### Density of CdSiAs2 (R3m) as a function of biaxial strain in the (0001) plane

At which biaxial strain in the (0001) plane does the density of CdSiAs2 (R3m) reach 4.910 g/cm³, within 0.020 g/cm³? Calculations with PET-MAD-S 1.6 in UPET 0.3.1 answer this. Values are available at -2.4, -1.2, 0, +1.2 and +2.4 %. Other settings have no entries.

Run 1 is at 0 %. The result is 4.829 g/cm³. Because stretching a crystal usually lowers its density, a value that is too low calls for a move to −2.4 %. The run with −2.4 % gives 4.984 g/cm³. A straight line through the last two runs reaches the target at about −1.3 %. The nearest available setting is −1.2 %. It gives 4.904 g/cm³. The run at −1.2 % gives 4.904 g/cm³ and meets the target of 4.910 g/cm³. It took three runs in all.